Which of the crystals of four elements has the volume per atom I want?

The task: find among 11 crystals of four elements one whose volume per atom is 24.7 Å³, within 0.7 Å³. I worked through the candidates one at a time with SevenNet-l3i5 in SevenNet.

Each candidate's mean atomic mass was available before the search:

| candidate | structure | mean atomic mass (u) |
|---|---|---|
| AlGa3Sb3N | P3m1 | 77 |
| Na2VZnO4 | P-6m2 | 28 |
| TaNb2Si9C12 | P31m | 32 |
| Rb2CrAgF6 | Fm-3m | 44 |
| La2LuAlO6 | P4/mmm | 58 |
| ZnGeSeC | I2_12_12_1 | 57 |
| Sr2HfSi2O8 | P4bm | 41 |
| Ba3Zr2Nb2O12 | R-3m | 51 |
| Cs2ZrI3Br3 | R3m | 109 |
| Sc4GeSnTe8 | C222 | 99 |
| Mn2Cu2AsP | P4mm | 57 |

Earlier results for crystals of four elements show that those with a higher mean atomic mass mostly have a larger volume per atom, and I used this to guide my choice. I began with Mn2Cu2AsP and got 13.0 Å³. The result is below the target, so I picked AlGa3Sb3N, whose mean atomic mass is higher at 77 u. It gives 25.1 Å³. With this, the search is over: this crystal is the one I was after.